### Tuning the density of Zn3GeO4 (R3m) by biaxial strain in the (0001) plane

For Zn3GeO4 (R3m), the biaxial strain in the (0001) plane is sought at which the density equals 5.589 g/cm³ within a tolerance of 0.006 g/cm³. The calculations use rev-vdW-DF2 in Quantum ESPRESSO. At settings other than -1, -0.5, 0, +0.5 and +1 %, no runs could be done.

A first run is made at +1 %. It gives 5.460 g/cm³. It is known that stretching a crystal usually lowers its density. With the current value too low, the search therefore moves to +0.5 %, where the result is 5.492 g/cm³. A straight line fitted through the two latest points meets the target near -1.02 %. The closest setting available, -1 %, yields 5.587 g/cm³. This lies within the tolerance, and the search ends after three runs.